This section seeks, among 11 crystals of two elements, one whose elastic constant C12 is 134 GPa within 5 GPa. Each candidate is calculated in turn with r2SCAN+rVV10 in the unnamed plane-wave code. Earlier calculations give the volume per atom of each candidate, as listed below.

<table>
<tr><th>candidate</th><th>structure</th><th>volume per atom (Å³)</th></tr>
<tr><td>ZrS2</td><td>CdI2 type</td><td>22.8</td></tr>
<tr><td>In2O3</td><td>R-3</td><td>13.3</td></tr>
<tr><td>Al2O3</td><td>R-3c</td><td>8.5</td></tr>
<tr><td>In2S3</td><td>R-3c</td><td>22.1</td></tr>
<tr><td>CrB2</td><td>P6_3/mmc</td><td>7.7</td></tr>
<tr><td>HgSe</td><td>zinc blende</td><td>29.0</td></tr>
<tr><td>SnTe</td><td>rock salt</td><td>31.7</td></tr>
<tr><td>PbI2</td><td>P3m1</td><td>42.4</td></tr>
<tr><td>SrO2</td><td>I4/mmm</td><td>13.7</td></tr>
<tr><td>LaPd5</td><td>P6/mmm</td><td>18.2</td></tr>
<tr><td>InNi</td><td>CsCl type</td><td>14.9</td></tr>
</table>

As earlier results for crystals of two elements show, those with a larger volume per atom tend to have a lower elastic constant C12, which serves as a guide in choosing candidates.

For Al2O3, the first candidate, the elastic constant C12 comes out as 165 GPa. Since the value is too high, a crystal with a larger volume per atom is chosen next. This is InNi, with 14.9 Å³, and it gives 126 GPa. From a straight line through the last two points, a volume per atom of about 13.6 Å³ should meet the target. The nearest candidate left is SrO2, at 13.7 Å³, giving 75 GPa. With SrO2, the result departs from the target rather than approaching it, so volume per atom does not account for everything. The search proceeds. Since the value is too low, a crystal with a smaller volume per atom is chosen next. This is In2O3, with 13.3 Å³, and it gives 134 GPa. Here the tolerance is met, and this crystal is the one that was looked for.